The question for this entry: which of 15 crystals that contain lanthanum has a band gap of 3.3 eV, within 0.1 eV? We calculate the band gap with optB88-vdW in SIESTA, one candidate at a time.

The following table collects the volume per atom of the candidates from earlier calculations.

```
candidate   structure  volume per atom (Å³)
LaRuGe3          I4mm                 20.64
LaSF           P4/nmm                 19.32
LaMg        CsCl type                 30.69
LaScO3           R-3c                 13.43
La2PN          P4/mmm                 23.64
LaScTa2O8          Cm                 13.40
La6GaIn8Ge       I4/m                 29.02
LaYO3           P-3m1                 15.15
La2ZnP2Te       P-6m2                 33.68
LaNbO4           C2/c                 14.13
Ba2LaRuO6         R-3                 15.96
LaScIn2O6          R3                 13.80
Sr2LaRuO6         R-3                 15.03
La2GaCo2As       Imm2                 21.03
La3GaIn4       I4/mcm                 29.03
```

Among crystals that contain lanthanum, a larger volume per atom mostly goes with a smaller band gap, according to earlier results. This tells us where to look first.

First up is La2PN, with a result of 0.0 eV. To bring the value up we choose a smaller volume per atom: LaScTa2O8 has 13.40 Å³ and gives 3.2 eV. The result lies within the tolerance, so this crystal is the one we wanted.